Which biaxial strain in the (001) plane sets the mean nearest-neighbour distance of Zr2CrB2 (P4/mbm) to a given value

Calculations with PBE in the unnamed plane-wave code were used to find the biaxial strain in the (001) plane at which the mean nearest-neighbour distance of Zr2CrB2 (P4/mbm) is 2.2634 Å, within 0.0020 Å. Only 0, +1, +2 and +3 % can be run, and nothing in between.

The initial calculation at 0 % gives 2.2431 Å. The value so far is too low. Since stretching a crystal usually moves its atoms apart, the next setting to try is +2 %, which gives 2.2637 Å. That is within the tolerance of the target, so the search stops here after two runs.